I looked for one of 13 crystals of three elements with an effective hole mass of 0.89 mₑ within 0.04 mₑ, calculating the candidates one by one with LAK in VASP. The structures had already been relaxed with PBE+D3(BJ) before any of these calculations. Here are the band gaps of the candidates, as known from previous calculations:

| candidate | structure | band gap (eV) |
|---|---|---|
| MoTeSe | P6_3mc | 0.732 |
| ZrPtS4 | P2/m | 0.988 |
| Sn3Se5S | R3 | 1.015 |
| Hf4SeS7 | P3m1 | 1.265 |
| Sc2SeS2 | P-3m1 | 1.392 |
| SiPbCl6 | C2 | 4.047 |
| BiSb3S6 | R3m | 0.697 |
| ZnSnO2 | P4mm | 1.694 |
| Mo2SeS3 | P3m1 | 0.875 |
| Sn3Se2S4 | P3m1 | 1.379 |
| MgGeO2 | P4mm | 1.881 |
| ZrSn3Se8 | P-3m1 | 0.452 |
| MoTeSe | R3m | 0.736 |

For crystals of three elements, previous results suggest that where the band gap is larger, the effective hole mass is mostly larger too. I let that guide the search. I started with ZrSn3Se8, which came out at 0.31 mₑ. Too low, so I moved to a crystal with a larger band gap, namely ZnSnO2 (1.694 eV), which gave 0.87 mₑ. So the answer is ZnSnO2, at 0.87 mₑ, found in two runs.